The question in this part is which of 10 crystals that contain silicon has an effective electron mass of 0.23 mₑ, within 0.02 mₑ, where the effective electron mass is calculated for one candidate at a time with PBE in SIESTA. For the structures, I used geometries that had been relaxed earlier with PBEsol.

For each of the candidates, the band gap had already been calculated previously, and the values are listed below.

| candidate | band gap (eV) |
|---|---|
| Si2P2S (Cmc2_1) | 1.3 |
| Hf2Si3GeN8 (Cm) | 1.8 |
| HfSi6C7 (R3m) | 1.0 |
| Hf4Si2GeSnO16 (P-4m2) | 3.7 |
| SrSiGePbO6 (Pmmm) | 0.3 |
| RbLaSi2O6 (P4/mmm) | 2.4 |
| Si3CO8 (C2/m) | 3.0 |
| Si3GeSnC (P1) | 0.3 |
| Si2GeN4 (Pm) | 3.8 |
| Si11Ge3 (Imm2) | 0.5 |

Previous results for crystals that contain silicon reveal a tendency for a larger band gap to accompany a larger effective electron mass, and the candidates were chosen with this in mind.

The first candidate is Hf4Si2GeSnO16, whose effective electron mass comes out as 0.70 mₑ. Because the last result is too high, Si2P2S was taken next, as its band gap of 1.3 eV is smaller, and the calculation gives 0.35 mₑ. The last two results give a straight line that reaches the target at a band gap of roughly 0.5 eV, and Si11Ge3, whose band gap of 0.5 eV is nearest among those left, gives 0.29 mₑ. Since the result is too high, I chose a crystal with a smaller band gap next, namely SrSiGePbO6 (0.3 eV), and it gives 0.21 mₑ. That is within the tolerance, which identifies this crystal as the one being searched for.